We seek the strain along [11-20] under uniaxial stress at which the density of YB2 (P6/mmm) comes to 5.272 g/cm³, within 0.006 g/cm³. Each run is a calculation with PBEsol in SIESTA. The settings open to calculation are -3, -2, -1 and 0 %.

We begin at 0 %. The result is 5.161 g/cm³.

At this stage the value is too low. Because stretching a crystal usually lowers its density, the search moves to -2 %. The result is 5.237 g/cm³.

By a linear estimate, the target lies at about -2.9 %. The closest setting we can use is -3 %, which gives 5.276 g/cm³.

With this result the target is met within the tolerance. In total the search took three runs.